## Density of Zr2HfTiN4 (Pmm2) as a function of biaxial strain in the (001) plane

At what biaxial strain in the (001) plane is the density of Zr2HfTiN4 (Pmm2) equal to 8.769 g/cm³, within 0.020 g/cm³? r2SCAN calculations in VASP 6.6.1 give the answer. Calculations can be done at -2, -1, 0, +1 and +2 % and at no other setting.

The search starts at −1 %, with a result of 8.639 g/cm³.

So far the result is too low. Because stretching a crystal usually lowers its density, the search moves to −2 %, which gives 8.768 g/cm³.

This meets the target of 8.769 g/cm³ within the tolerance, and the search ends after two runs.